# Choice of biaxial strain in the (001) plane for a target strain normal to the plane of Ni2SiGe (P2_1/m)

We search for the biaxial strain in the (001) plane that brings the strain normal to the plane of Ni2SiGe (P2_1/m) to 3.0 %, within 0.3 %, using MACE-MPA-0 calculations in MACE. Results can be obtained for -2.4, -1.2, +1.2 and +2.4 %, but not for intermediate or other settings.

At -1.2 %, the first run yields 1.4 %. The result so far is too low. The search continues on the side indicated by the fact that a crystal that is stretched in a plane usually gets thinner across it, with -2.4 % giving 3.0 %. This satisfies the target within tolerance, and the search ends.